### Effect of strain along [001] under uniaxial stress on the density of BaSrHfTiO6 (Pmmm)

The strain along [001] under uniaxial stress at which BaSrHfTiO6 (Pmmm) attains a density of 6.80 g/cm³, within 0.01 g/cm³, is sought through calculations with MACE-MPA-0+D3(BJ) in MACE. The runs are restricted to -3, -2, -1 and 0 %.

Initially, at -3 %, the value is 6.91 g/cm³.

With the current value too high, the search moves to -2 %, because stretching a crystal usually lowers its density. This setting gives 6.87 g/cm³.

A linear estimate places the target at about -0.2 %. The run at the nearest setting, 0 %, yields 6.80 g/cm³.

This meets the target within the tolerance and concludes the search.